Goal: find which of 9 crystals that contain aluminium comes to a minimum direct gap of 6.9 eV, within 0.1 eV. I ran PBE0@PBE in GPAW, one candidate after another. Structure relaxation was done earlier with LDA, and I kept those structures here. For each candidate the mean atomic mass is already known and given here.

| candidate | mean atomic mass (u) |
|---|---|
| InAlN2 (P3m1) | 42 |
| AlGaIn2Sb4 (Pmm2) | 102 |
| AlSb (zinc blende) | 74 |
| Al2InBAs4 (Pm) | 60 |
| ZnAl2O4 (spinel) | 26 |
| InAlN2 (P-6m2) | 42 |
| Al3Sb2As (Imm2) | 67 |
| Al4GaP5 (Imm2) | 33 |
| TaAlGe2O6 (Fm-3m) | 45 |

I chose the next candidate using a trend from earlier results for crystals that contain aluminium: where the mean atomic mass is higher, the minimum direct gap is mostly smaller. First candidate: Al2InBAs4, with 1.8 eV. Since the result is below the target, I picked ZnAl2O4, with a lower mean atomic mass of 26 u. Its result is 6.9 eV. This crystal is the match, and the search is finished after two runs.